Band gap of PbTiO3 (P4mm) as a function of biaxial strain in the (001) plane

For PbTiO3 (P4mm), the band gap should be 2.99 eV, within 0.01 eV. Which biaxial strain in the (001) plane gives this? HSE06 calculations in VASP 6.6.1 are used to find out. Relaxation of the structures was done earlier, with PBEsol. The choice of setting is limited to -2.4, -1.6, -0.8 and 0 %.

Start at 0 %. The result is 2.93 eV. The first value was too low, and it came from an end setting. Only one direction is open. The next run uses -0.8 % and gives 2.96 eV. A straight line through the last two runs reaches the target at about -1.60 %. The nearest available setting is -1.6 %. It gives 2.99 eV. This is within the tolerance of the target value. We stop here after three runs.